It was to be determined at which biaxial strain in the (0001) plane the in-plane stress of Ti3Ta3Cu2Ru4 (P-3m1) comes to -8.062 GPa within 0.700 GPa. Calculations were performed with UPET 0.3.1 at the PET-OMAD-S level. The accessible settings are restricted to -2.4, -1.2, +1.2 and +2.4 %, and no runs are possible at any other value.

A first calculation was made at +2.4 %, yielding 7.152 GPa. A value that is too high has been obtained up to this point. Since more stretching needs more tensile stress, the setting +1.2 % is selected next, and the result is 3.648 GPa. According to a straight line through the last two runs, the target lies at about -2.8 %. The closest setting available, -2.4 %, gave -7.771 GPa. The target of -8.062 GPa is thus met within the tolerance, and the search is ended after three runs.